Biaxial strain in the (110) plane and the volume per atom of BaTe (rock salt)

For BaTe (rock salt), the aim is a volume per atom of 42.31 Å³ within 0.10 Å³, reached by varying the biaxial strain in the (110) plane. The runs use PBEsol in VASP. Calculations are available only at the settings -2, -1, 0, +1 and +2 %.

The first run, at -2 %, gives 40.81 Å³. The value obtained so far is too low. Since stretching a crystal usually gives it more volume, the next run uses -1 %, which gives 41.32 Å³. A linear estimate from the last two results places the target near +0.9 %. The closest setting available, +1 %, yields 42.36 Å³. This value lies within the tolerance of the target, so the search stops here.